## Searching crystals of space group I-4 for a target band gap

Search over 16 crystals of space group I-4 for a band gap of 3.63 eV within 0.20 eV. Method: r2SCAN in VASP, one candidate per run. Each structure was first relaxed with PBE.

The table gives the known mean atomic mass for every candidate.

```
candidate   mean atomic mass (u)
Ag2SnPbSe4                 107.2
LiLaZrHfO6                  51.2
AgMo2BiO8                   53.1
Zr2SiPbO8                   45.5
HfAg2PbSe4                 114.7
BaSrRuSnO6                  54.1
Cu2ZnSnSe4                  78.4
LiScZrHfO6                  41.8
SrCaMo2O8                   37.3
Ga2HgS4                     66.9
SrCaWMoO8                   44.6
Ba2WMoO8                    56.9
In2CdSe4                    94.0
TiSiO4                      23.3
Hf2VAlO8                    46.9
SrZrTiPbO6                  53.0
```

The choice is guided by earlier results for crystals of space group I-4: a higher mean atomic mass mostly means a smaller band gap.

For In2CdSe4, tried first, the band gap comes out at 1.36 eV. Too low. Next is BaSrRuSnO6, whose mean atomic mass is lower (54.1 u). Result: 0.22 eV. The result for BaSrRuSnO6 moved away from the target, against the rule of thumb, so mean atomic mass is not all that counts. The search continues. With the value too low, the next choice is SrCaMo2O8, which has a lower mean atomic mass of 37.3 u and gives 3.92 eV. The last two results, joined by a straight line, point to a mean atomic mass near 38.6 u. LiScZrHfO6, at 41.8 u, comes nearest and gives 3.50 eV. This matches 3.63 eV within the tolerance, so this crystal is the one looked for.